Search over biaxial strain in the (0001) plane for a chosen in-plane stress of Zr5Al2C3 (R-3m)

Using PBEsol in the unnamed code, I searched for the biaxial strain in the (0001) plane at which Zr5Al2C3 (R-3m) has an in-plane stress of 2.45 GPa, to within 0.30 GPa. The available runs cover -1, -0.5, +0.5 and +1 % and nothing in between.

The first run, at -0.5 %, gives -1.69 GPa. With the value too low, I used what is known from physics: more stretching needs more tensile stress. That pointed me to +0.5 %, and the run gave 1.68 GPa. The last step went the right way but not far enough, so I go further, to +1 %. It gives 3.28 GPa. I found no setting that works. +0.5 % and +1 % are neighbouring settings, and the target of 2.45 GPa lies between their results, but neither result is within the tolerance. The closer one is +0.5 %, at 1.68 GPa. A straight line between the two results reaches the target at about +0.74 %.